## Progress on screening crystals that contain indium by density of states near the Fermi level

We have 10 crystals that contain indium and want one whose density of states near the Fermi level is 0.23 states/eV per atom, give or take 0.02 states/eV per atom. The density of states near the Fermi level is calculated with rVV10 in Quantum ESPRESSO 7.5, one candidate at a time.

The mean atomic mass is already known for every candidate and is listed below.

```
candidate         mean atomic mass (u)
InTe (rock salt)                 121.2
LaIn (CsCl type)                 126.9
In2AsP (P4/mmm)                   83.9
NaInO (P4/mmm)                    51.3
InHgB2C2 (P-3m1)                  60.2
Al2InP3 (P3m1)                    43.6
InP (rock salt)                   72.9
InN (rock salt)                   64.4
InAuB2C2 (P-3m1)                  59.6
InSe (rock salt)                  96.9
```

In earlier results for crystals that contain indium, those with a higher mean atomic mass have tended to show a higher density of states near the Fermi level, and we use that to choose the next candidate. Our first calculation, for InSe, gives 0.53 states/eV per atom. The result is above the target, so the next pick has a lower mean atomic mass. That is NaInO, with 51.3 u, and it gives 0.23 states/eV per atom. That matches the target of 0.23 states/eV per atom, so this crystal is our answer and the search is done.